Finding the biaxial strain in the (001) plane at which Ni3IrSi3Ge (Pm) reaches a target mean nearest-neighbour distance

This search varies the biaxial strain in the (001) plane for Ni3IrSi3Ge (Pm) until its mean nearest-neighbour distance comes within 0.001 Å of 2.323 Å. Each run uses PBEsol in GPAW. Runs are possible only at -1.5, -0.75, 0, +0.75 and +1.5 %.

We start at −1.5 % and get 2.309 Å. The current result is too low. It is known that stretching a crystal usually moves its atoms apart. This points to 0 %, which gives 2.318 Å.

A linear estimate places the target at about +0.83 %. Since +0.75 % is the nearest available setting, the next run uses it and gives 2.323 Å. This meets the target of 2.323 Å within the tolerance, and the search stops.